At which biaxial strain in the (0001) plane does the maximum atomic spin moment of ZnCoSO (P3m1) equal 2.368 μB, within 0.004 μB? The question is answered by PBEsol calculations in VASP 6.6.1. Runs are restricted to the settings -2.4, -1.2, 0, +1.2 and +2.4 %.

The search begins at 0 %, where the result is 2.415 μB.

The value lies above the target. To establish the direction, a second run is made at +1.2 %, with the result 2.434 μB.

A straight line through the last two runs reaches the target at about −3.0 %. The nearest available setting, −2.4 %, gives 2.368 μB.

This result lies within the tolerance, and the search ended.